At which biaxial strain in its plane does the electron affinity of ZrBrN (single layer) equal 4.94 eV, within 0.03 eV? Calculations with LDA in VASP 6.6.1 settle it. Settings are fixed in advance. They are -2, -1, 0, +1 and +2 %, and runs are possible at these only.

The first run is at 0 %. It gives 4.80 eV. That is too low. The direction is not yet known. A second run goes at -2 %. It gives 4.47 eV. A straight line through the last two runs reaches the target at about +0.8 %. The nearest available setting is +1 %. It gives 4.96 eV. The result meets the target of 4.94 eV within the tolerance. The search stops after three runs.